The goal is a crystal with a band gap of 3.16 eV. A deviation of up to 0.10 eV is accepted. There are 11 crystals that contain carbon to choose from. We calculate them one by one with HSE06 in VASP. Before these calculations, the structures were relaxed with a different method, PBEsol.

For all candidates, the mean atomic mass is known in advance. It is given below.

| candidate | structure | mean atomic mass (u) |
|---|---|---|
| Si4GeSnC2 | I-4 | 41 |
| GeSn4C3 | P-43m | 73 |
| Mn2FeAs6C6 | P-31m | 46 |
| Si4GeC5 | R3m | 25 |
| SnPbC2 | P3m1 | 87 |
| Si4GeC5 | I-4 | 25 |
| GeC | zinc blende | 42 |
| MgAg2C2O6 | R-3 | 33 |
| MgCd2C3N6 | C2/m | 31 |
| ScCN2F | Cmcm | 21 |
| Na6Mn2AsPC2O14 | Pm | 23 |

Among crystals that contain carbon, earlier results link a higher mean atomic mass to a smaller band gap in most cases. This guides the search.

The first candidate is Na6Mn2AsPC2O14. Its band gap comes out at 3.91 eV.

This lies above the target. We therefore try MgAg2C2O6, whose mean atomic mass is higher, at 33 u. Its result is 3.23 eV.

The crystal matches the target within the tolerance. The search ends.